Selecting films that contain oxygen by ionisation energy

Which of 10 films that contain oxygen has an ionisation energy of 8.53 eV, within 0.10 eV? The ionisation energy is calculated with TPSS in VASP 6.6.1, one candidate at a time. Crystal structures were taken from earlier r2SCAN relaxations.

Earlier calculations give the band gap of each candidate, listed below.

```
candidate    crystal structure    film  band gap (eV)
HfSnO4(100)             P2_1/m  11.3 Å            2.3
SiO2(0001)              P3_221   7.3 Å            4.0
Hf2N2O(101)             I4/mmm   7.4 Å            2.7
GeSnO4(010)               Cmmm  10.0 Å            1.2
ThSO(100)               P4/nmm   7.9 Å            2.3
LiInO2(110)           I4_1/amd   4.6 Å            1.2
Cs2O(11-20)               R-3m  12.4 Å            1.0
CsReO4(001)           I4_1/amd  14.7 Å            4.3
BeO(001)              P4_2/mnm   8.1 Å            5.7
TaNO(001)               P2_1/c   7.7 Å            2.0
```

Within films that contain oxygen, earlier results link a larger band gap to a higher ionisation energy in most cases. Candidates are chosen with this in mind. We start with GeSnO4(010): 7.17 eV. Below target, so the search moves to HfSnO4(100), with a larger band gap (2.3 eV), and obtains 6.89 eV. For HfSnO4(100), the rule of thumb fails: the result moved away from the target. The band gap alone does not settle the matter, so the search goes on. To bring the value up, SiO2(0001) is chosen for its larger band gap of 4.0 eV. It yields 8.47 eV. The search therefore ends: this is the crystal sought.